**Finding the pressure at which MoP (WC type) reaches the wanted lattice parameter a**

The task is to find the pressure giving MoP (WC type) a lattice parameter a of 3.222 Å, to within 0.002 Å. Runs are done with PBE in ABINIT. Calculations can be run at 0, 2, 4, 6 and 8 GPa and at no other settings.

Run 1 at 0 GPa gives 3.244 Å. It is known that pressure usually shortens the lattice parameters. With the value too high, the next setting is 2 GPa, and it gives 3.232 Å. A straight line through the last two runs reaches the target at about 3.7 GPa. The nearest available setting, 4 GPa, gives 3.221 Å. The result meets the target of 3.222 Å within tolerance, and the search is complete.